For Pt6Si2Ge (P31m), we look for the pressure that brings the volume per atom to 14.802 Å³, allowing a tolerance of 0.040 Å³. Each run is a calculation with PET-MAD-S 1.6 in UPET 0.3.1. The calculations are limited to a fixed set of settings, namely 0, 2, 4, 6 and 8 GPa, and no values in between are available.

A first run at 0 GPa yields 15.176 Å³. The value so far is too high. Since pressure lowers the volume per atom, the next setting should lie on the side this indicates, and so we take 4 GPa, which gives 14.797 Å³.

That lies within the tolerance of the target, so the search ends here. Interpolated between the runs, the exact value of 14.802 Å³ would lie near 3.95 GPa.